For ZrRu (CsCl type), the biaxial strain in the (001) plane giving a maximum zone-centre phonon frequency without LO shift of 190 cm⁻¹ within 1 cm⁻¹ is located with r2SCAN calculations in the unnamed code. The settings available for runs are limited to -1.2, 0, +1.2 and +2.4 %.

The first run, at 0 %, gives 187 cm⁻¹. Too low. A second run at +1.2 % is needed to establish the direction and gives 180 cm⁻¹. Going the other way, a run at -1.2 % gives 194 cm⁻¹. The search ends without a match. The results for -1.2 % and 0 %, which are adjacent settings, bracket 190 cm⁻¹, yet both fall outside the tolerance. 0 % comes closest, at 187 cm⁻¹. Linear interpolation places the target at roughly -0.5 %.

The table below gives every run described above, in the sequence in which the runs were carried out.

| strain (%) | max. phonon at Γ, no LO shift (cm⁻¹) |
|---|---|
| 0 | 187 |
| 1.2 | 180 |
| -1.2 | 194 |